Screening crystals that contain zinc by band gap

The question was which of 10 crystals that contain zinc reaches a band gap of 0.59 eV within 0.05 eV, and we answered it by calculating one candidate at a time with PBE in Quantum ESPRESSO. Earlier calculations give the formation energy of each candidate, listed below.

| candidate | formation energy (eV/atom) |
|---|---|
| Mg2Zn3Te3Se2 (R3m) | -0.74 |
| Zn6Se5S (Cm) | -0.71 |
| Mn2ZnNi (P4/mmm) | 0.01 |
| ZnAl3Pt12 (P4/mmm) | -0.59 |
| ZnCdHgSe3 (P3m1) | -0.48 |
| Zn2CdSe2S (Cm) | -0.69 |
| BaZnNF (P4/nmm) | -1.46 |
| Zn3Ni3Pb2 (Pmm2) | 0.08 |
| Ca2Zn3Te3Se2 (R3m) | -0.91 |
| ZnPd3 (P6_3/mmc) | -0.31 |

Since crystals that contain zinc with a higher formation energy have mostly shown a smaller band gap in earlier results, the candidates are chosen with this in mind. The first candidate is ZnCdHgSe3, whose band gap comes out as 0.00 eV. As this falls short of the target, we moved to Ca2Zn3Te3Se2, a crystal with a lower formation energy (-0.91 eV/atom), which gives 0.59 eV. That is close enough to the target, 0.59 eV, and the search ends with this crystal after two runs.